Finding the biaxial strain in the (001) plane at which FeCo (CsCl type) reaches a set density

Question: which biaxial strain in the (001) plane gives FeCo (CsCl type) a density of 8.22 g/cm³, within 0.01 g/cm³? It is answered by runs with MEAM in LAMMPS 22 Jul 2025. At settings other than -2, -1, 0, +1 and +2 %, no runs are possible.

The first run, at -1 %, gives 8.19 g/cm³. Here the value is too low. It is known that stretching a crystal usually lowers its density, so -2 % is chosen next. The run gives 8.22 g/cm³. The search therefore ends here, after two runs, with a result close enough to 8.22 g/cm³.